Calculations with LDA in GPAW are carried out on 8 crystals of space group Pm, one at a time, to find one with an effective hole mass of 0.187 mₑ, within 0.020 mₑ. All calculations were performed on structures that had been relaxed beforehand with r2SCAN+rVV10. The minimum direct gap of each candidate is known from earlier calculations and is listed below.

| candidate | minimum direct gap (eV) |
|---|---|
| WMoO6 | 2.4 |
| Sn4TeSeS2 | 0.8 |
| GeSnSe2 | 0.8 |
| Sn4Te2SeS | 0.3 |
| Ge4Te2SeS | 0.3 |
| CdSn5S6 | 0.7 |
| Ge3SnTeSe3 | 0.6 |
| Sn4Se3S | 0.9 |

Earlier results for crystals of space group Pm show that those with a larger minimum direct gap mostly have a larger effective hole mass. This relation is used to guide the choice of candidates.

1. Ge3SnTeSe3 is taken as the first candidate. The calculated effective hole mass is 0.361 mₑ.
2. This is too high, so a crystal with a smaller minimum direct gap is chosen next: Sn4Te2SeS, with a minimum direct gap of 0.3 eV. It gives 0.198 mₑ.

This is the crystal that was sought, and the search concludes here.